Exercise: find the share of Hf replaced by Zr for which the band gap of Hf3SeS5 (single layer) equals 0.947 eV to within 0.010 eV. We use PBEsol, as implemented in GPAW 26.7.0. Runs are possible only at the settings 0, 33.3, 66.7 and 100 %.

The first run is at 66.7 %. It gives 0.898 eV. That is too low. A single point does not show the trend. A run at 100 % gives 0.882 eV.

We moved away from the target. The next setting, 33.3 %, lies on the other side. There we get 0.926 eV. The linear estimate is 1 %. Of the available settings, 0 % is nearest. It yields 0.974 eV. No available setting meets the tolerance. The target 0.947 eV falls between the results for 0 % and 33.3 %, which are neighbours. We report 33.3 % as the closest, giving 0.926 eV. Linear interpolation puts the target near 19 %.